**Work function across films with (11-20) faces that contain carbon: search for a target value**

I wanted to find which of 11 films with (11-20) faces that contain carbon has a work function of 4.632 eV, within 0.040 eV, calculating the work function for one candidate at a time with PBEsol in GPAW 26.7.0. For each candidate, the mean nearest-neighbour distance from earlier calculations is as follows.

```
candidate          crystal structure                    film  mean nearest-neighbour distance (Å)
ZrTaC2(11-20)                   R-3m                   8.0 Å                                2.165
AlInTeC(11-20)                   R3m                   5.4 Å                                2.222
Ga13C2(11-20)                   R-3m                   7.6 Å                                2.188
KAgMo2C2(11-20)                P-6m2                   9.3 Å                                2.205
WMoC(11-20)                     P3m1                   6.1 Å                                2.061
GeC5(11-20)                     P3m1                   5.5 Å                                1.488
Ta2AlC(11-20)                   R-3m                   7.7 Å                                2.290
Ta2C(11-20)                CdI2 type                   4.6 Å                                2.099
Nb2CN(11-20)                    P3m1                   4.9 Å                                1.991
Hf3Ta2W5C5(11-20)                  –  8 Å, Ta at the surface                                2.100
Si2C(11-20)                     P3m1                   8.0 Å                                1.944
```

To choose among the candidates, I rely on earlier results for films with (11-20) faces that contain carbon, which show that those with a larger mean nearest-neighbour distance mostly have a smaller work function.

Starting candidate: GeC5(11-20), result 4.825 eV. To bring the value down, I picked Si2C(11-20), with a larger mean nearest-neighbour distance (1.944 Å), and got 4.646 eV. This crystal is the one I was looking for.